**Worked solution: a target shear modulus among crystals that contain indium**

Question: which of these 8 crystals that contain indium reaches a shear modulus of 13.96 GPa, within 3.00 GPa? I answer it by calculating candidates one by one with PET-OMat-S in UPET 0.3.1. Earlier calculations give the volume per atom of each candidate, as listed below.

| candidate | volume per atom (Å³) |
|---|---|
| YScInN3 (Imm2) | 13.134 |
| AlGa2In2As5 (R3m) | 26.061 |
| Cr6InSi (Pm-3) | 12.734 |
| InTlCu2Se2S2 (P-4) | 24.088 |
| InAgAu2Sn4 (P2/m) | 25.848 |
| GaIn2As2N (Cm) | 22.415 |
| Al4InSb5 (R3m) | 31.409 |
| K6InAuS4 (R-3) | 35.071 |

I choose using a trend from earlier results for crystals that contain indium: where the volume per atom is larger, the shear modulus is mostly lower.

1. First I calculate Cr6InSi: 90.02 GPa.
2. Too high. I move to a larger volume per atom and choose Al4InSb5 (31.409 Å³), which gives 24.98 GPa.
3. Linear estimate: a volume per atom of about 34.573 Å³. Among the remaining crystals K6InAuS4 is closest, with 35.071 Å³, and I find 6.23 GPa.

I made three runs in total. Taken together with the guiding rule, they narrow the volume per atom of the wanted crystal to the range between 31.409 Å³ and 35.071 Å³. Among the candidates still untried, none has a volume per atom there, so I end the search without a result. The closest value was 6.23 GPa, for K6InAuS4.